Target lattice parameter a of AlPt (P2_13): scan over pressure

We searched for the pressure that brought the lattice parameter a of AlPt (P2_13) to 4.8426 Å, within 0.0040 Å, using r2SCAN calculations in GPAW 26.7.0. Runs could be carried out only at 0, 3, 6, 9 and 12 GPa.

The search began with a run at 0 GPa and a result of 4.8880 Å. The next setting followed from physics: pressure usually shortens the lattice parameters. As the value was too high, we ran 3 GPa, which gave 4.8646 Å. A linear estimate from the last two runs put the target at about 5.8 GPa, so we ran at 6 GPa, the closest setting available. It gave 4.8426 Å. This met the requirement, and no further runs were made.